We seek a crystal among 9 crystals of space group Immm with a net spin moment per atom outside the frozen 4f shells of 1.157 μB, within 0.030 μB. The net spin moment per atom outside the frozen 4f shells is computed for one candidate at a time. The calculations use PBE in VASP 6.6.1.

Each candidate's volume per atom was calculated before. The values are listed here.

```
candidate,volume per atom (Å³)
Nd6Co2Sn,27.87
ErGa6Co6,13.63
PrTbFe2Si4,17.34
LaDyNi10,13.85
PrFe6Ni4Re2,13.31
PrHoNi2P4,17.22
Sm6GaCo2,25.81
ErGa6Fe6,14.16
SmTm2Ga4Ni4,17.14
```

The choice rests on earlier results for crystals of space group Immm. There, a larger volume per atom mostly comes with a smaller net spin moment per atom outside the frozen 4f shells.

First candidate: PrTbFe2Si4, with a net spin moment per atom outside the frozen 4f shells of 0.163 μB. The value is too low. We choose PrFe6Ni4Re2, whose volume per atom is smaller, at 13.31 Å³. It returns 1.153 μB. PrFe6Ni4Re2 meets the target with 1.153 μB. The search took two runs.